Locating the pressure at which TaNbTl2S5O (Pmmm) reaches the wanted lattice parameter b

Task for TaNbTl2S5O (Pmmm): tune the pressure until the lattice parameter b hits 4.790 Å, within 0.002 Å. All runs use PBEsol in VASP. We can run the calculations only at 0, 1, 2 and 3 GPa.

We start at 0 GPa and get 4.838 Å.

The current value is too high. Because pressure usually shortens the lattice parameters, the search continues with 1 GPa and gets 4.822 Å.

A straight line through the last two runs reaches the target at about 3.0 GPa. The nearest available setting is 3 GPa, and it gives 4.790 Å.

That lies close enough to 4.790 Å, and the search ends after three runs.

Below, every run from this note appears in the order of execution.

```
pressure (GPa)  b (Å)
0               4.838
1               4.822
3               4.790
```